### Matching a required longitudinal speed of sound among crystals that contain platinum

The task is to find, among 12 crystals that contain platinum, one with a longitudinal speed of sound of 5.214 km/s within 0.040 km/s. Candidates are calculated one by one with PET-OMat-S in UPET. The table lists the known mean atomic mass of every candidate.

| candidate | mean atomic mass (u) |
|---|---|
| Fe5Ni3Pt2 (P4/mmm) | 84.55 |
| BaSrAl2Pt2 (Pmm2) | 111.51 |
| CrPd3Pt (Cm) | 113.27 |
| Al12Cu3Pt (Im-3m) | 44.34 |
| FeNi3PdPt3 (P-4m2) | 115.45 |
| Co3Pt (Cu3Au type) | 92.97 |
| Ti3Pt3Si2Ge (P-62m) | 95.29 |
| Co2NiPt (Pmmm) | 92.91 |
| Fe4Co2NiPt (Amm2) | 74.38 |
| Ta4NiPt (I422) | 162.93 |
| AlPt (R-3m) | 111.03 |
| Fe9CoPdPt (Pm) | 71.92 |

For crystals that contain platinum, earlier results link a higher mean atomic mass to a lower longitudinal speed of sound in most cases. The choice of the next candidate follows this trend.

For the first candidate, Ti3Pt3Si2Ge, the longitudinal speed of sound comes out as 5.009 km/s. The value is too low. With a lower mean atomic mass of 84.55 u, Fe5Ni3Pt2 is next and gives 5.193 km/s. This crystal meets the target of 5.214 km/s within the tolerance and is the one that was looked for.